Worked example: tuning the volume per atom of WMo3S8 (P-6m2) through the strain along [11-20] under uniaxial stress

Using UPET 0.3.1 and PET-OMat-S+D3(BJ), we search for the strain along [11-20] under uniaxial stress at which WMo3S8 (P-6m2) reaches a volume per atom of 17.68 Å³ within 0.02 Å³. Calculations are available only at the following settings: -1.5, -0.75, 0, +0.75 and +1.5 %.

Starting at 0 %, the calculation yields 17.52 Å³. Physics tells us that stretching a crystal usually gives it more volume. With the current value too low, the search moves to +0.75 %, which gives 17.59 Å³.

Drawing a straight line through the last two points gives an estimate of about +1.71 %. We run the nearest setting, +1.5 %, and get 17.67 Å³. Since this result is within the tolerance of the target, no further run is needed.

Each run described so far appears in the following table, in order of execution.

| strain (%) | volume per atom (Å³) |
|---|---|
| 0 | 17.52 |
| 0.75 | 17.59 |
| 1.5 | 17.67 |